The question here is which of 10 crystals that contain tantalum has a maximum zone-centre phonon frequency without LO shift of 450 cm⁻¹, to within 20 cm⁻¹. We calculate the maximum zone-centre phonon frequency without LO shift for one candidate at a time with PET-OMat-S in UPET. Earlier calculations provide the volume per atom for every candidate, shown here.

| candidate | structure | volume per atom (Å³) |
|---|---|---|
| Ta2NiO6 | Cmmm | 11.70 |
| Ti2TaNbSi8 | Pmm2 | 14.73 |
| TaW3 | Fm-3m | 16.58 |
| TaW7N8 | Fmm2 | 10.45 |
| Ti4Ta2CN | P-3m1 | 14.19 |
| TiTaN2 | P-6m2 | 10.18 |
| Ta2NbC3 | P-6m2 | 13.27 |
| Ta3AlCo6Ir2 | Cm | 13.41 |
| TaCu | P4/nmm | 15.34 |
| TaAl | WC type | 17.23 |

For crystals that contain tantalum, previous results suggest that the maximum zone-centre phonon frequency without LO shift is usually lower when the volume per atom is larger. This steers the search.

The search begins with TaW3, giving 195 cm⁻¹. This is below the target, so we move to a crystal with a smaller volume per atom, namely Ti4Ta2CN (14.19 Å³), which gives 640 cm⁻¹. The linear estimate from the last two results is a volume per atom of about 15.21 Å³. The closest remaining candidate is TaCu, at 15.34 Å³, which gives 198 cm⁻¹. The last two results, taken on a straight line, reach the target at a volume per atom of approximately 14.68 Å³. The candidate closest to this value is Ti2TaNbSi8 (14.73 Å³), for which the result is 441 cm⁻¹. This is the crystal in question, found after four runs.